# Finding the strain along [001] under uniaxial stress that sets the density of Sb4Te3S3 (C2/m)

The density of Sb4Te3S3 (C2/m) should come to 5.741 g/cm³, give or take 0.006 g/cm³. We vary the strain along [001] under uniaxial stress and compute the density with PET-OMAD-S in UPET. We can only run the calculations at -1.6, -0.8, 0, +0.8 and +1.6 %.

A first calculation at 0 % returns 5.754 g/cm³. Because stretching a crystal usually lowers its density, a result that is too high calls for a move toward +0.8 %. That run gives 5.725 g/cm³. The search ends without a match. The target of 5.741 g/cm³ falls between the results for 0 % and +0.8 %, but both miss the tolerance. 0 % comes closest, at 5.754 g/cm³. Linear interpolation gives about +0.36 % for the target.